Volume per atom of GaAs (wurtzite) as a function of strain along [0001] under uniaxial stress

Calculations with MACE-MPA-0 in MACE are used to locate the strain along [0001] under uniaxial stress at which the volume per atom of GaAs (wurtzite) equals 23.862 Å³ to within 0.030 Å³. Runs are available only at 0, +1.2, +2.4 and +3.6 %.

Run 1 at 0 %: 23.703 Å³.

The last result is too low. Given that stretching a crystal usually gives it more volume, the search continues with +1.2 %. The result there is 23.877 Å³. The run at +1.2 % gives 23.877 Å³, which meets the target. In total, two runs were needed.